We want to find the share of O replaced by Te at which SrO (rock salt) has a lattice parameter a of 6.5150 Å, within 0.0700 Å. The runs are done with LDA, using ABINIT. The calculations are limited to a fixed set of settings, namely 0, 25, 50, 75 and 100 %, and no values in between are available.

We begin at 0 % and obtain 5.0609 Å. The first run used a setting at one end of the available range, and its value came out too low. Only settings on one side remain, so the next run uses 25 %. It gives 5.6228 Å. A linear estimate from the last two runs puts the target at roughly 65 %. The nearest setting is 75 %, which gives 6.3027 Å. The straight line through the two most recent results crosses the target close to 91 %. So we run at 100 %, the nearest setting, and get 6.5254 Å. With this the target of 6.5150 Å is reached within the tolerance, and the search ends after four runs.